This search covers 13 crystals that contain beryllium and looks for a density of 5.814 g/cm³ within 0.100 g/cm³, using WC as implemented in GPAW for one candidate after another.

For every candidate we already know the mean atomic mass. It is listed below.

```
candidate,mean atomic mass (u)
CaBe2Ge2 (P4/nmm),40.7
BeCdSi2As4 (I-4),59.7
BeCd2HgTe4 (Pmm2),118.1
ZnBeSe2 (R3m),58.1
Be3CdSe3S (R3m),51.1
BeCd2HgSe4 (Pmm2),93.8
CaBeSeS (P3m1),40.0
BeSnSeS (P3m1),59.7
BeTe (wurtzite),68.3
BeO (P4_2/mnm),12.5
ZrBeSi (P6_3/mmc),42.8
BeHgS2 (P6_3mc),68.4
Be3CdS4 (P3m1),33.5
```

To pick candidates we lean on earlier results for crystals that contain beryllium: those with a higher mean atomic mass mostly have a higher density.

We begin with BeCd2HgSe4 and obtain 6.217 g/cm³. That is too high, so next we take a crystal with a lower mean atomic mass: BeHgS2, whose mean atomic mass is 68.4 u. It gives 5.878 g/cm³. That is close enough to 5.814 g/cm³, and this crystal is the one we were after.